Search over strain along [010] under uniaxial stress for a chosen uniaxial stress in WMoN2 (Imm2)

The uniaxial stress of WMoN2 (Imm2) is to be brought to 7.78 GPa (tolerance 0.80 GPa) by varying the strain along [010] under uniaxial stress. Each run uses MACE-MPA-0 in MACE 0.3.16. The calculations can be done at -1, -0.5, +0.5 and +1 % and at no other settings.

First run at -0.5 %: -4.26 GPa.

With the value too low, +1 % is taken next, since more stretching needs more tensile stress. Obtained: 8.18 GPa.

The target was 7.78 GPa, and this result is within tolerance. Done.

By interpolation between the runs, the exact value 7.78 GPa corresponds to about +0.952 %.